### Finding the biaxial strain in the (100) plane that gives NiPdSi2 (P2_1) a desired density

At which biaxial strain in the (100) plane does the density of NiPdSi2 (P2_1) come to 7.14 g/cm³, within a tolerance of 0.02 g/cm³? To answer this, a series of PBEsol calculations was run in VASP 6.6.1. Calculations are available only at 0, +1.5, +3 and +4.5 %, so the answer can be given only in terms of these settings.

The search begins at 0 %, where the calculation yields 7.28 g/cm³. The value obtained so far is too high, and since stretching a crystal usually lowers its density, the next run was placed at +1.5 %, which gave 7.19 g/cm³. The last two runs, joined by a straight line, suggest that the target lies at about +2.3 %. The next run therefore uses +3 %, the nearest setting available, and gives 7.11 g/cm³. The search ends without a setting that meets the tolerance. The target of 7.14 g/cm³ lies between the results at the neighbouring settings +1.5 % and +3 %, yet neither comes close enough, the nearer being +3 % with 7.11 g/cm³. A straight line between the two results would reach the target at about +2.4 %.